Searching lithium-doped crystals for a target substitution energy

The question is which of 12 lithium-doped crystals reaches a substitution energy of -0.60 eV, within 0.10 eV. I compute the candidates one by one with SevenNet-0 in SevenNet. For each candidate, the change in volume per atom is available from earlier calculations:

```
candidate,crystal structure,defect,change in volume (%)
MgCdC2O6,R-3,"Li-doped, cell of 40 atoms",1.2
Cu5AgSn2,Amm2,"Li-doped, cell of 32 atoms",0.3
In2O3,R-3c,"Li-doped, cell of 30 atoms",-0.3
Mg2Zn3S5,R3m,"Li-doped, cell of 40 atoms",-0.3
Al2CdTe4,I-4,"Li-doped, cell of 35 atoms",-0.6
ZnAl2O4,spinel,"Li-doped, cell of 28 atoms",-0.1
Ag,fcc,"Li-doped, cell of 27 atoms",-0.7
GdPd2P2,I4/mmm,"Li-doped, cell of 25 atoms",-0.6
ZnHgC2O6,R-3,"Li-doped, cell of 40 atoms",-2.1
ErYCu2,Heusler,"Li-doped, cell of 32 atoms",0.8
SrMg2As2,P-3m1,"Li-doped, −3% biaxial strain in the (0001) plane, cell of 30 atoms",-0.2
Mg2Ge,antifluorite,"Li-doped, cell of 48 atoms",-0.3
```

Among lithium-doped crystals, those with a larger change in volume per atom have mostly shown a higher substitution energy in earlier results. I relied on this when selecting candidates.

For Li-doped GdPd2P2, the first candidate, I get -0.32 eV. Since the value is above the target, I choose Li-doped Ag, whose change in volume per atom is smaller at -0.7 %. Its result is -0.63 eV. With this result, the search is complete. This is the crystal I was after.